## Screening crystals of two elements for a target volume per atom

We screen 17 crystals of two elements for a volume per atom of 18.7 Å³, within 1.0 Å³, calculating one candidate after another with PBE in the unnamed code.

The mean atomic mass of each candidate is already known:

```
candidate          mean atomic mass (u)
Ba2Re (P6_3/mmc)                  153.6
Sn3S (Cu3Au type)                  97.0
RuC5 (P6/mmm)                      26.9
Al5P2 (C2/m)                       28.1
Sr2Ca (P4mm)                       71.8
BeH2 (P2)                           3.7
Mo2C3 (R-3m)                       45.6
Be2Au (P6/mmm)                     71.7
YNb (zinc blende)                  90.9
TaO (P6/mmm)                       98.5
AgPd2 (I4/mmm)                    106.9
RhSi (P2_13)                       65.5
HfC (rock salt)                    95.3
Nb2C3 (P6/mmm)                     44.4
RuB4 (Pm-3m)                       28.9
TiIn2 (P4/mmm)                     92.5
Cd7W (Fm-3m)                      121.3
```

For crystals of two elements, earlier results show mean atomic masses and volumes per atom rising together in most cases, and the choice of candidates follows this.

First, Cd7W is calculated: 20.6 Å³.

The result is too high. Next is AgPd2, whose mean atomic mass is lower (106.9 u), giving 19.3 Å³.

The result is within tolerance, and the search ends with this crystal after two runs.